The target was a maximum zone-centre phonon frequency without LO shift of 199.58 cm⁻¹ for Rh (hcp), with a tolerance of 1.00 cm⁻¹, and the setting to find was the pressure. All runs used GFN1-xTB in tblite. The calculations could only be run at 0, 1.5, 3, 4.5 and 6 GPa.

Starting at 0 GPa, I got 180.07 cm⁻¹. The result from the first run, made at an end setting, was too low. Because no setting existed past that end, the search could only continue in one direction, and 3 GPa gave 189.61 cm⁻¹.

From a linear estimate based on the last two runs, the target lay at about 6.1 GPa. I used 6 GPa, the nearest setting available, and got 199.11 cm⁻¹. With that run inside the tolerance, the search was complete after three runs.